# Searching crystals of space group Imma for a given Young's modulus

The task is to find, among 12 crystals of space group Imma, one with a Young's modulus of 176 GPa ± 3 GPa. The candidates are calculated one after another with rigid-ion Morse in LAMMPS. The table below gives the volume per atom of every candidate, taken from earlier calculations.

\begin{tabular}{lr}
\hline
candidate & volume per atom (Å³) \\
\hline
Mg2ZrO4 & 12.02 \\
ScZnAlO4 & 10.66 \\
MgAl2O4 & 9.12 \\
TiMnZnO4 & 11.30 \\
LiTiCrO4 & 10.62 \\
BaZrTi2O7 & 12.63 \\
CaMnSnO4 & 13.86 \\
Mg2SnO4 & 11.63 \\
CaZrO3 & 13.19 \\
TiMnNiO4 & 11.14 \\
ScAlO3 & 9.82 \\
MgCoGeO4 & 10.50 \\
\hline
\end{tabular}

For crystals of space group Imma, earlier results suggest that a larger volume per atom usually comes with a lower Young's modulus, so the choice follows that trend.

1. We start with MgAl2O4, which gives 279 GPa.
2. This is too high, so a crystal with a larger volume per atom is taken next: Mg2ZrO4, with 12.02 Å³. It gives 160 GPa.
3. The last two points, taken on a straight line, give about 11.63 Å³ as the volume per atom for the target. The nearest remaining crystal is Mg2SnO4, at 11.63 Å³, and it yields 165 GPa.
4. From a linear estimate, the target corresponds to a volume per atom of roughly 10.77 Å³. We therefore calculate ScZnAlO4, whose volume per atom of 10.66 Å³ is nearest to this, and obtain 217 GPa.
5. A straight line through the last two results puts the target at a volume per atom of about 11.42 Å³. Of the remaining candidates, TiMnZnO4 comes nearest (11.30 Å³) and gives 178 GPa.

Since this value is within the tolerance of the target, the crystal is the one sought, found after five runs.